**Share of Mo replaced by W as a means of setting the electron affinity of MoTe2 (single layer)**

For MoTe2 (single layer), we seek the share of Mo replaced by W that yields an electron affinity of 3.73 eV to within 0.01 eV, by means of PBEsol calculations in the unnamed plane-wave code. The search is restricted to the discrete settings 0, 25, 50, 75 and 100 %.

The first calculation, at 100 %, gives 3.54 eV.

With the extreme setting yielding an insufficient value in the first run, the remaining candidates all lie on a single side. The subsequent calculation at 50 % returns 3.66 eV.

A linear estimate from the two latest runs gives approximately 21 %. Running at the nearest available setting, 25 %, yields 3.71 eV.

The direction of the last step was correct but its size too small. Continuing to 0 % gives 3.73 eV.

Agreement with 3.73 eV is thus achieved within the tolerance, concluding the search after four runs.